Finding the biaxial strain in the (001) plane that gives Si2GeSn (P-4m2) a chosen volume per atom

We want to find the biaxial strain in the (001) plane at which Si2GeSn (P-4m2) has a volume per atom of 23.711 Å³, give or take 0.020 Å³. To do so, we run calculations with r2SCAN in VASP 6.6.1. The calculations can only be carried out at a fixed set of settings, namely -1.5, -1, -0.5 and 0 %.

The first run, at 0 %, gives 24.154 Å³. The value so far is too high. Since stretching a crystal usually gives it more volume, the next setting to try is −0.5 %, on the side this points to. It gives 24.006 Å³. A linear estimate from the last two runs puts the target near −1.50 %. The nearest setting we can use is −1.5 %, and it yields 23.705 Å³. The value now falls within the accepted range around the target, so the search is complete after three runs.